# Finding the biaxial strain in the (0001) plane that gives NaLiS2 (P6_3/mmc) a set strain normal to the plane

We want the biaxial strain in the (0001) plane at which the strain normal to the plane of NaLiS2 (P6_3/mmc) reaches −1.412 %, within 0.200 %. PBEsol calculations in VASP answer this. We restrict the search to the settings we can compute, which are -3, -1.5, +1.5 and +3 %.

We start at −3 %. The result is 1.599 %.

Our current result is too high. Because a crystal that is stretched in a plane usually gets thinner across it, we choose −1.5 % next. That run gives 0.779 %.

The linear estimate from the last two runs is about +2.5 %. The nearest setting we can use is +3 %. The result is −1.423 %.

That is close enough to −1.412 %, and we stop here after three runs.